We have 11 crystals of space group I4/mmm and want one with a formation energy of -1.9562 eV/atom, give or take 0.0700 eV/atom. The formation energy is obtained from PBE calculations in VASP, for one candidate after another.

The following table collects the mean nearest-neighbour distance of the candidates, as found in earlier calculations.

| candidate | mean nearest-neighbour distance (Å) |
|---|---|
| Sr2IrO4 | 2.1372 |
| ScMn5Sn2C2 | 2.2121 |
| CsV2P2 | 2.6381 |
| TiGa2 | 2.7769 |
| Mg2SiO4 | 1.8204 |
| SrNi2Ge2 | 2.5689 |
| Ta2NbC3 | 2.2227 |
| LaCo2Si2 | 2.4640 |
| LuAg2 | 3.0072 |
| LaFe2P2 | 2.3920 |
| AgAs2 | 2.8271 |

For crystals of space group I4/mmm, previous results suggest that the formation energy is mostly higher where the mean nearest-neighbour distance is larger. The choice is guided by this.

We calculate CsV2P2 first and obtain -0.5335 eV/atom.

The value exceeds the target, so we turn to a crystal with a smaller mean nearest-neighbour distance. For Sr2IrO4, at 2.1372 Å, the result is -1.9390 eV/atom.

That matches -1.9562 eV/atom within the tolerance, so this crystal is the one sought, found after two runs.